## Finding a given band gap among crystals of space group Pm

Which of 10 crystals of space group Pm has a band gap of 1.695 eV, within 0.100 eV? I calculated the band gap for one candidate at a time, using HSE06 in the unnamed code. Before these calculations, the structures were relaxed with PBEsol, a different method.

For every candidate, the mean atomic mass is known in advance:

| candidate | mean atomic mass (u) |
|---|---|
| Zr2TiNiSi4 | 50.2 |
| Zr2TiPtSi4 | 67.2 |
| HfSi4CN8 | 29.6 |
| ZrWO5 | 50.7 |
| Sn2Pb6TeSe5S2 | 129.2 |
| Si5SnC6 | 27.6 |
| HfTi2GeO8 | 39.6 |
| Cu2SeC2SN2 | 36.3 |
| Zr2TiPdSi4 | 56.1 |
| Al2Ga4SbP5 | 50.8 |

Earlier results for crystals of space group Pm point to a rule that holds for most of them: a higher mean atomic mass goes with a smaller band gap. The candidates were picked on that basis. Al2Ga4SbP5 comes first. The calculation gives 1.359 eV. The result is below the target, so I took Zr2TiNiSi4, with a lower mean atomic mass of 50.2 u. It gives 0.000 eV. Against the rule of thumb, Zr2TiNiSi4 moved the value away from the target. The mean atomic mass evidently does not decide alone. I continued from there. Since the value is too low, the next choice is Si5SnC6, whose mean atomic mass is lower at 27.6 u. The result is 1.694 eV. That meets the target of 1.695 eV, and the search stops after three runs.